Question: which of 10 crystals of space group R3c reaches a maximum zone-centre phonon frequency without LO shift of 348 cm⁻¹, within 10 cm⁻¹? I compute candidates one by one using PET-OMat-S in UPET.

Known bulk moduli from earlier calculations, one per candidate:

| candidate | bulk modulus (GPa) |
|---|---|
| Zr3CN | 176.3 |
| RuBiO3 | 144.4 |
| Cu3PS3 | 45.8 |
| ZnSiS3 | 82.5 |
| MnGeO3 | 165.3 |
| ZrMnO3 | 159.5 |
| AlGaS3 | 89.3 |
| GaInS3 | 67.1 |
| TiAlO3 | 192.1 |
| AlInS3 | 79.6 |

Within crystals of space group R3c, earlier results link a higher bulk modulus to a higher maximum zone-centre phonon frequency without LO shift in most cases. I let this steer the search.

Starting with GaInS3, I obtain 337 cm⁻¹. Too low. I pick AlInS3, with a higher bulk modulus of 79.6 GPa, and get 348 cm⁻¹. This crystal meets the target, which ends the search after two runs.